We search 11 crystals of space group Pmmm for a longitudinal speed of sound of 7.73 km/s, allowing a tolerance of 0.08 km/s. Each candidate is treated individually with MACE at the MACE-MPA-0 level.

Known values of mean atomic mass for the candidates are given below.

```
candidate,mean atomic mass (u)
Fe3Ni8Pt,69
MnPd2Pt2Ru3,120
CoNiPt2,127
HfSiSn2O8,48
Co3Cu,60
TiNb3O8,38
CoNiW2,121
AlCuAgPt,98
AlCo2Rh,62
Y3ScIn2N6,52
TaNbO4,56
```

The choice of the next candidate is informed by earlier results for crystals of space group Pmmm, in which the longitudinal speed of sound tends to be lower where the mean atomic mass is higher.

We begin with MnPd2Pt2Ru3, for which the longitudinal speed of sound comes out as 5.29 km/s.

With the result too low, TiNb3O8 is selected for its lower mean atomic mass (38 u). Its calculated value is 7.73 km/s.

Its result meets the target of 7.73 km/s, so this is the crystal that was looked for.